## Screening point defects in crystals that contain tantalum by defect formation energy

Which of 11 point defects in crystals that contain tantalum has a defect formation energy of 6.35 eV, within 0.30 eV? The defect formation energy was calculated with r2SCAN in VASP, one candidate at a time. Below, each candidate is listed with its outward shift of the neighbours as found in earlier calculations.

\begin{tabular}{lrrr}
\hline
candidate & crystal structure & defect & mean outward shift of neighbours (Å) \\
\hline
Ta2WMoP4 & Cm & P vacancy (next to 1 Mo, 2 Ta and 3 W), cell of 23 atoms & 0.02 \\
HfTaNbC3 & P3m1 & Hf vacancy, cell of 23 atoms & 0.07 \\
TaC & rock salt & Ta vacancy, cell of 31 atoms & 0.02 \\
TaWN2 & Pmm2 & N vacancy (next to 4 Ta and 2 W), cell of 31 atoms & -0.02 \\
Ta3NbO10 & Pm & O vacancy (site 8 of 10), cell of 27 atoms & 0.76 \\
TiTaNb2N4 & P3m1 & N vacancy (next to 3 Nb and 3 Ta), cell of 31 atoms & 0.02 \\
Ta3NbSiC3 & Immm & Si vacancy, cell of 31 atoms & -0.12 \\
TaSi2 & P6\_222 & Si vacancy (site 1 of 2), cell of 26 atoms & -0.03 \\
TiTa3Nb2C3 & Cm & Ta vacancy (site 3 of 3), cell of 26 atoms & 0.09 \\
HfTa2C3 & I4/mmm & Hf-on-Ta antisite, cell of 30 atoms & 0.03 \\
TaMoN2 & P-3m1 & Mo vacancy, cell of 35 atoms & 0.07 \\
\hline
\end{tabular}

For point defects in crystals that contain tantalum, previous calculations suggest a simple rule: where the outward shift of the neighbours is larger, the defect formation energy is mostly higher. The next candidate is picked accordingly.

The first candidate is the N vacancy in TaWN2, whose defect formation energy comes out at 2.37 eV. The result lies below the target. We therefore moved to a larger outward shift of the neighbours and tried the Ta vacancy in TiTa3Nb2C3 (0.09 Å), which gives 5.08 eV. The value falls short, which points to a crystal with a larger outward shift of the neighbours. Next is the O vacancy in Ta3NbO10 (0.76 Å), giving 6.28 eV. This crystal meets the target of 6.35 eV and is the one we wanted. The search took three runs.